ZrPtS4 (P2/c): the pressure at which a target effective electron mass is reached

Sought is the pressure at which ZrPtS4 (P2/c) has an effective electron mass of 0.899 mₑ (within 0.007 mₑ). Calculations with r2SCAN+D3(BJ)-ATM in the unnamed plane-wave code are used for this. The crystal structures had been relaxed with PBE+D3(BJ) before these calculations. No settings other than 0, 1, 2 and 4 GPa are accessible for the runs.

The search is started at 1 GPa, where 1.016 mₑ results. The result is too high, and the direction cannot be told from a single run. At 2 GPa, 0.978 mₑ is then found. The linear estimate from the last two runs is about 4.1 GPa. At 4 GPa, the closest setting available, 0.895 mₑ is obtained. Since the tolerance is satisfied, the search stops at this point, after three runs.

The table below lists every run described above, in the order in which it was performed.

```
pressure (GPa)  electron mass (mₑ)
1                            1.016
2                            0.978
4                            0.895
```